Choosing the pressure that gives TiRuO3 (R3c) its target density

Which pressure gives TiRuO3 (R3c) a density of 6.521 g/cm³, within 0.010 g/cm³? Runs with r2SCAN in VASP 6.6.1 settle this. The available settings are 0, 2.5, 5 and 7.5 GPa. Runs cannot be performed anywhere else.

At 7.5 GPa the result is 6.561 g/cm³.

So far the result is too high, and pressure raises the density. This points to 5 GPa, where we obtain 6.498 g/cm³.

Neither 5 GPa nor 7.5 GPa gives a result within the tolerance, although the target of 6.521 g/cm³ lies between them and no setting exists in between. The closest result is that of 5 GPa, namely 6.498 g/cm³. A straight line through the two results meets the target at about 5.9 GPa.